The target is a change in volume per atom of 1.880 %, within 0.200 %. The candidates are 15 point defects in crystals that contain selenium. One candidate at a time is calculated with PBE+D3(BJ) in GPAW.

Each candidate has a distance to the site's neighbours from earlier calculations. These values are collected in the table.

| candidate | crystal structure | defect | mean distance to neighbours (Å) |
|---|---|---|---|
| NbW2MoSe8 | Pmm2 | P-doped, cell of 24 atoms | 2.42 |
| SnSeS | P3m1 | Bi-doped, cell of 24 atoms | 2.74 |
| Sn5Se9S | P3m1 | Sb-doped, cell of 45 atoms | 2.94 |
| HfSe2 | CdI2 type | 5.56% P, −3% biaxial strain in the (0001) plane | 2.53 |
| HfTaW2Se8 | P-6m2 | 4.17% P | 2.53 |
| Sn3Se4S2 | P3m1 | 25% Cl | 2.84 |
| NbWSe2S2 | P-6m2 | 12.5% Sb | 2.90 |
| MoSeS | P6_3mc | Br-doped, cell of 24 atoms | 2.61 |
| Sn4Se7S | Pm | I-doped, cell of 24 atoms | 3.05 |
| Al4Se3S | P3m1 | Ge-doped, cell of 32 atoms | 2.50 |
| Al2Se2BrCl | Pmm2 | 12.5% Sb, −1.2% biaxial strain in the (001) plane | 2.68 |
| W2Se3S | P3m1 | 25% Bi | 2.97 |
| PtSnSe3S | P3m1 | P-doped, cell of 24 atoms | 2.39 |
| MoSe2 | P6_3/mmc | Te-doped, cell of 24 atoms | 2.69 |
| Ga3InSe4 | P3m1 | Sn-doped, cell of 48 atoms | 2.70 |

The choice of candidate follows a rule for point defects in crystals that contain selenium. In earlier results, a larger distance to the site's neighbours mostly came with a larger change in volume per atom.

The first candidate is Te-doped MoSe2. Its change in volume per atom comes out as 1.495 %. The value is too low. The search moves to a larger distance to the site's neighbours. For Bi-doped SnSeS, with 2.74 Å, the result is 0.711 %. The step to Bi-doped SnSeS went the wrong way. The rule of thumb does not always hold. The distance to the site's neighbours is one factor among others. A result that is too low calls for a larger distance to the site's neighbours. The candidate NbWSe2S2 with 12.5% Sb has 2.90 Å. It yields 1.912 %. With this result the search is complete after three runs. This crystal is the answer.